## Finding a crystal with a chosen maximum zone-centre phonon frequency without LO shift among crystals that contain zirconium

This search looks among 12 crystals that contain zirconium for one whose maximum zone-centre phonon frequency without LO shift is 637.57 cm⁻¹ within 20.00 cm⁻¹, calculating candidates one by one with PET-OMat-S+D3(BJ) in UPET.

The table below gives the known mean atomic mass of each candidate.

| candidate | structure | mean atomic mass (u) |
|---|---|---|
| ZrS3 | P2_1/m | 46.9 |
| ZrSeS | C2/m | 67.4 |
| Zr3Si3N8 | R-3m | 33.6 |
| ZrTi3N4Cl4 | Cmm2 | 36.1 |
| ZrPt3S8 | P-3m1 | 77.7 |
| ZrSnS4 | P2/m | 56.4 |
| Zr3Si3N8 | P-6 | 33.6 |
| ZrSnN2Cl2 | C2/m | 51.5 |
| ZrO2 | P4_2/nmc | 41.1 |
| Zr3SeS5 | R3 | 57.0 |
| ZrHfSe2S2 | Pm | 82.0 |
| ZrHf3SeS7 | Cm | 77.5 |

Previous results for crystals that contain zirconium suggest that their maximum zone-centre phonon frequency without LO shift mostly falls as the mean atomic mass rises, being lower where the mean atomic mass is higher. This relation guided which candidates were tried. The first candidate is ZrPt3S8, whose maximum zone-centre phonon frequency without LO shift comes out as 346.74 cm⁻¹. With the result too low, the search moves to ZrSnS4, whose mean atomic mass of 56.4 u is lower, and obtains 332.15 cm⁻¹. The result for ZrSnS4 runs against the rule of thumb and away from the target, indicating that the mean atomic mass does not fully determine it. The search proceeds. To raise the result, we choose a crystal with a lower mean atomic mass, Zr3Si3N8 (P-6) at 33.6 u, which gives 942.93 cm⁻¹. Following a linear estimate of about 45.0 u for the mean atomic mass, we choose ZrS3, the closest remaining candidate at 46.9 u, and obtain 517.75 cm⁻¹. From the last two results, a linear estimate suggests a mean atomic mass of about 43.2 u. Among the remaining crystals, ZrO2 (41.1 u) lies nearest and gives 635.09 cm⁻¹. That places it within the tolerance, and the search concludes after five runs.